**Tuning the density of CuPd2Sn (Pmmm) by share of Pd replaced by Ni**

The aim is to find the share of Pd replaced by Ni that gives CuPd2Sn (Pmmm) a density of 9.877 g/cm³, to within 0.050 g/cm³. Runs with HSEsol+SOC in the unnamed plane-wave code settle the question. Runs are available only at the following settings: 0, 25, 62.5, 87.5 and 100 %.

The first run, at 87.5 %, gives 10.006 g/cm³. Too high so far. To find out which way to move, a second run is done at 100 %, with a result of 9.854 g/cm³. This result is close enough to the target of 9.877 g/cm³, and the search stops after two runs.